Biaxial strain in the (100) plane as a control on the mean nearest-neighbour distance of Mg6ZnO7 (C2/m)

At which biaxial strain in the (100) plane does the mean nearest-neighbour distance of Mg6ZnO7 (C2/m) reach 2.094 Å, within 0.001 Å? We answer this with PBEsol calculations in VASP. Only the settings -1, -0.5, 0, +0.5 and +1 % are available for runs.

Starting at 0 % gives 2.101 Å. It is known that stretching a crystal usually moves its atoms apart. The value so far is too high, so the next run uses -0.5 %, with a result of 2.094 Å. The value is close enough to the target, so the search ends after two runs.